Matching a target surface energy within films that contain tungsten

Among 8 films that contain tungsten we look for a crystal whose surface energy is 2.01 J/m² to within 0.04 J/m². Each candidate is calculated separately with MACE-MPA-0, using MACE.

The mean nearest-neighbour distance of each candidate is known from earlier calculations and is listed below.

```
candidate    crystal structure    film  mean nearest-neighbour distance (Å)
TiWSi2(100)               Imm2   4.6 Å                               2.5000
WMoSi4(110)               C2/m  11.9 Å                               2.5528
TaW2(001)                 Fmmm   6.7 Å                               2.7867
WMoN2(100)                Imm2   8.5 Å                               2.0943
TiW2(11-20)          CdI2 type   4.4 Å                               2.6286
MgWO4(010)                P2/c  17.3 Å                               1.9090
NbW4(010)                 Fmmm   9.0 Å                               2.7252
TaW(010)                  Cmmm  13.9 Å                               2.7713
```

Among films that contain tungsten, earlier results show a common trend: the larger the mean nearest-neighbour distance, the higher the surface energy, in most cases. This trend directs the search.

For TiW2(11-20), chosen first, the result is 2.61 J/m². Since the value exceeds the target, we turn to a crystal with a smaller mean nearest-neighbour distance, TiWSi2(100) (2.5000 Å). Its result is 2.01 J/m². The search ends with TiWSi2(100), which gives 2.01 J/m², close enough to 2.01 J/m². This took two runs.